## Identification of a crystal with a specified volume per atom among crystals of space group P6/mmm that contain germanium

From a set of 9 crystals of space group P6/mmm that contain germanium, a crystal with a volume per atom of 22.95 Å³, allowing a deviation of 0.40 Å³, is to be found. Each candidate is calculated individually in VASP 6.6.1 at the r2SCAN level. The following table gives the known mean atomic mass of every candidate.

```
candidate,mean atomic mass (u)
LaGe2,94.7
YCo6Ge6,67.6
VCo6Ge6,64.6
PtGe2,113.4
MgMn6Ge6,60.7
NiGe,65.7
LuCo6Ge6,74.2
ZrCo6Ge6,67.7
LaYGe4,86.4
```

Candidates are selected using a trend found in earlier results for crystals of space group P6/mmm that contain germanium: those with a higher mean atomic mass mostly have a larger volume per atom.

For MgMn6Ge6, the first candidate, the calculated volume per atom is 14.31 Å³. This result is below the target, so a crystal with a higher mean atomic mass is taken next: LaGe2, whose mean atomic mass is 94.7 u. It gives 24.15 Å³. From the last two results, a linear estimate points to a mean atomic mass of roughly 90.6 u. Among those left, LaYGe4 is closest with 86.4 u. It returns 22.70 Å³. The target is thereby met within the tolerance, and this crystal is taken as the one looked for.